## Finding the pressure that gives LaNb2AgO7 (I-4m2) a chosen lattice parameter c

For LaNb2AgO7 (I-4m2), a lattice parameter c of 20.455 Å is targeted, with a tolerance of 0.060 Å. The pressure is varied, and each setting is calculated with PBEsol in VASP. The available runs cover the settings 0, 2.5, 5, 7.5 and 10 GPa. No other setting can be run.

Starting at 0 GPa, the calculation returns 21.091 Å.

It is known that pressure usually shortens the lattice parameters. With the current value too high, this fixes the side on which the next setting lies. The run at 5 GPa gave 20.486 Å.

The target was 20.455 Å, and this result lies within the tolerance. The search therefore ends.